Take ReB2 (P6_3/mmc). Which strain along [1-100] under uniaxial stress gives it a mean nearest-neighbour distance of 1.946 Å, to within 0.001 Å? We'll find out by running r2SCAN in VASP. The choices are -2, -1, 0, +1 and +2 %. Those are the only settings we can run.

First run: 0 %. Result: 1.959 Å. Right now we are too high. Here is the physics: stretching a crystal usually moves its atoms apart. That points to −1 %. The result is 1.952 Å. A linear estimate from the last two runs says about −1.9 %. Closest available is −2 %. It gives 1.946 Å. This one is within the tolerance. So we are finished. It took three runs.